Search over biaxial strain in the (001) plane for the target density of Ti5CN4 (I4/m)

Objective: find the biaxial strain in the (001) plane at which the density of Ti5CN4 (I4/m) reaches 5.29 g/cm³, within 0.01 g/cm³. Method: PBEsol calculations in Quantum ESPRESSO. Runs are available only at the following settings: -0.8, 0, +0.8 and +1.6 %.

The first run, at 0 %, gives 5.43 g/cm³. Status: too high. Because stretching a crystal usually lowers its density, the search moves to +0.8 %, which yields 5.36 g/cm³. By a linear estimate, the target lies at about +1.60 %. Running at the nearest available setting, +1.6 %, gives 5.29 g/cm³. This meets the target. Final setting: +1.6 %. Final value: 5.29 g/cm³. Runs used: three runs.